## Maximum atomic spin moment search among films that contain manganese

Which of 11 films that contain manganese has a maximum atomic spin moment of 2.69 μB within 0.06 μB? Candidates calculated in turn with PBE using Quantum ESPRESSO 7.5.

Mean nearest-neighbour distance for each candidate, from earlier calculations:

| candidate | crystal structure | film | mean nearest-neighbour distance (Å) |
|---|---|---|---|
| MnNi(110) | CsCl type | 4.1 Å | 2.4471 |
| Mn3FeB4(001) | – | 8 Å, Fe at the surface | 1.9315 |
| Mn3Zn2Al(110) | P4/mmm | 3.9 Å | 2.6176 |
| MnO2(001) | rutile | 5.8 Å | 1.7851 |
| MnAlAu2(110) | Heusler | 9.0 Å | 2.7500 |
| MnPtSb(110) | half-Heusler | 6.6 Å | 2.6391 |
| MnNi2(110) | I4/mmm | 5.6 Å | 2.4599 |
| BaMnO3(11-20) | P6_3/mmc | 8.6 Å | 2.0562 |
| Nb3Mn3Bi2As4(10-10) | – | 9 Å, Bi at the surface | 2.5622 |
| Mn2ZnAl(110) | P4/mmm | 3.9 Å | 2.6094 |
| MnInNi2(110) | Heusler | 4.3 Å | 2.5096 |

For films that contain manganese, earlier results give a trend: where the mean nearest-neighbour distance is larger, the maximum atomic spin moment is mostly larger. The choice of candidates follows this.

MnInNi2(110) first. Result 3.62 μB. Too high, so the search moves to a smaller mean nearest-neighbour distance. BaMnO3(11-20), with 2.0562 Å, gives 2.33 μB. This is too low, so the next candidate has a larger mean nearest-neighbour distance: MnNi(110), with 2.4471 Å. It gives 3.59 μB. Search closed without a match. From the results so far and the rule guiding the search, the wanted crystal should have a mean nearest-neighbour distance between 2.0562 Å and 2.4471 Å. None of the untried candidates falls in that range. Closest result: BaMnO3(11-20), at 2.33 μB. Stopped after three runs.